### Adjusting the pressure to set the change in volume per atom of InGeBiTe4 (I-4m2)

We look for the pressure that brings the change in volume per atom of InGeBiTe4 (I-4m2) to -8.350 %, with a tolerance of 0.500 %. The calculations use MACE-MPA-0 as implemented in MACE 0.3.16. Runs are only possible at the following settings: 2, 4, 6 and 8 GPa.

We start at 6 GPa, which gives -11.297 %. That falls short of the target, but with one point we cannot say which way to move. A run at 8 GPa gives -13.719 %. From a linear estimate based on the last two runs, the target lies at about 3.6 GPa. Running at 4 GPa, the nearest available setting, yields -8.385 %. With the result inside the tolerance around the target of -8.350 %, the search is complete.

The runs discussed so far are gathered below, listed in the sequence in which they were done.

\begin{tabular}{lr}
\hline
pressure (GPa) & change in volume (\%) \\
\hline
6 & -11.297 \\
8 & -13.719 \\
4 & -8.385 \\
\hline
\end{tabular}